Tuning the mean nearest-neighbour distance of K (bcc) by varying the pressure

Goal: the pressure at which K (bcc) has a mean nearest-neighbour distance of 4.00 Å, within 0.02 Å. Calculations with PBE in GPAW. Settings other than 1, 2, 3 and 4 GPa cannot be run.

Run 1, at 1 GPa, gives 4.27 Å. The value is too high. Since pressure usually brings the atoms closer together, the next setting is 2 GPa, which gives 4.11 Å. A straight line through the last two results points to about 2.7 GPa. 3 GPa is the nearest setting and gives 4.00 Å. That meets the target of 4.00 Å within tolerance after three runs. Search complete.